In this exercise we search among 13 crystals that contain gallium for one whose formation energy is -0.334 eV/atom within 0.020 eV/atom. Each candidate is calculated in turn with LDA in VASP 6.6.1. From earlier calculations we have the mean nearest-neighbour distance for each candidate. These values are shown below.

| candidate | mean nearest-neighbour distance (Å) |
|---|---|
| Al2GaInSe6 (Cm) | 2.4139 |
| Ga2IrRu (P4/mmm) | 2.5702 |
| Sc2GaN3 (C2/m) | 2.1431 |
| Al2GaAsN2 (I-4m2) | 2.0176 |
| Ga5InN6 (P3m1) | 1.9406 |
| AgGaS2 (I-42d) | 2.3199 |
| TaGaCd2As4 (Pmm2) | 2.4676 |
| Ga5CdP4 (R3m) | 2.3473 |
| AlGa3PN3 (P3m1) | 1.9658 |
| AlGaIn2Sb3As (Pm) | 2.6102 |
| Al2Ga3As2P3 (Cm) | 2.3605 |
| Al3Ga3Sb4As2 (Pmm2) | 2.5497 |
| Ga6AsP2N3 (P31m) | 2.0557 |

To guide the choice, we use what earlier results for crystals that contain gallium show, namely that a larger mean nearest-neighbour distance usually comes with a higher formation energy.

Beginning with Al2GaInSe6, we find -0.601 eV/atom. That falls short, so we pick a candidate with a larger mean nearest-neighbour distance, namely Ga2IrRu (2.5702 Å), which yields -0.415 eV/atom. We are below the target and therefore move to a larger mean nearest-neighbour distance. For AlGaIn2Sb3As, at 2.6102 Å, we find -0.120 eV/atom. We now check whether any candidate remains worth computing. The results collected so far, interpreted through the rule that guided the search, indicate that the wanted crystal has a mean nearest-neighbour distance between 2.5702 Å and 2.6102 Å. Among the untried candidates there is none with a mean nearest-neighbour distance in that range, so the search for -0.334 eV/atom ends here after three runs. The closest value we reached was -0.415 eV/atom, belonging to Ga2IrRu.